Sought: the shear strain between [100] and [001] that brings the mean nearest-neighbour distance of KNb4O5F (P4/mmm) to 2.155 Å, within 0.001 Å. Each run uses PBEsol in VASP. The choice is limited to 0, +1.8, +3.6 and +5.4 %, since calculations are possible at these settings and at no others.

A first run at 0 % yields 2.159 Å. The search began at the limit of the available settings, and the result there was too high. With only one direction left open, the next run took +3.6 % and returned 2.151 Å. The last two runs, joined by a straight line, point to about +1.8 %. At +1.8 %, the nearest available setting, the result is 2.155 Å. This is within the tolerance. The search is complete after three runs.